## Finding the biaxial strain in the (001) plane at which WMo3O12 (Pm) reaches a target band gap

The question addressed here is the biaxial strain in the (001) plane needed for the band gap of WMo3O12 (Pm) to reach 1.064 eV within 0.040 eV. It is answered by rVV10 calculations run in the unnamed code. Calculations are available only at -2.4, -1.2, 0, +1.2 and +2.4 %.

At 0 %, the starting point, the value is 1.445 eV. A value above the target after one run leaves the direction open, so the next run is placed at +2.4 %. The result is 1.787 eV. From a linear estimate through the last two points, the target lies at about -2.7 %. The next run therefore uses -2.4 % and gives 1.054 eV. This meets the target 1.064 eV within the tolerance, and no further run is needed.

All runs described in this section are collected in the following table, in the order in which they were performed.

| strain (%) | band gap (eV) |
|---|---|
| 0 | 1.445 |
| 2.4 | 1.787 |
| -2.4 | 1.054 |